The task is to bring the band gap of SiO2 (P4_12_12) to 3.323 eV, within 0.020 eV, by changing the thickness of a film with (001) faces. Each run is a PBE calculation in GPAW. The choice is limited to 5.3, 7.1, 8.8 and 10.6 Å. A run at a setting in between is not possible.

We begin with 7.1 Å and obtain 3.518 eV. We are above the target. To find the direction, we also run at 5.3 Å. This gives 3.315 eV. That is within the tolerance, so the search stops here.